Question: which of 8 crystals of three elements has a mean nearest-neighbour distance of 2.173 Å, within 0.020 Å? The mean nearest-neighbour distance is calculated with RPBE in Quantum ESPRESSO 7.5, one candidate at a time.

The mean atomic mass of each candidate is already known:

```
candidate         mean atomic mass (u)
TaNi2Ru (P4/mmm)                 99.85
YAlN2 (P3m1)                     35.98
TaNbSb2 (Imm2)                  129.34
TaCo2Ru (P4/mmm)                 99.97
Al2RhIr (P4/mmm)                 87.27
Zr2TeN (Pmm2)                    81.01
LiAlSe2 (I-42d)                  47.97
Sc2CdO4 (spinel)                 38.05
```

Among crystals of three elements, a higher mean atomic mass mostly goes with a larger mean nearest-neighbour distance, according to earlier results. The choice of the next candidate follows this trend. The first candidate is TaNbSb2. Its mean nearest-neighbour distance comes out as 2.818 Å. The result is too high. LiAlSe2, with a lower mean atomic mass of 47.97 u, follows and gives 2.479 Å. The value is above the target. The next candidate, YAlN2, has a lower mean atomic mass (35.98 u) and gives 2.002 Å. The straight line through the two latest results reaches the target near a mean atomic mass of 40.28 u. The nearest candidate left is Sc2CdO4, at 38.05 u, which gives 2.162 Å. With a deviation from 2.173 Å inside the tolerance, this crystal is the one sought.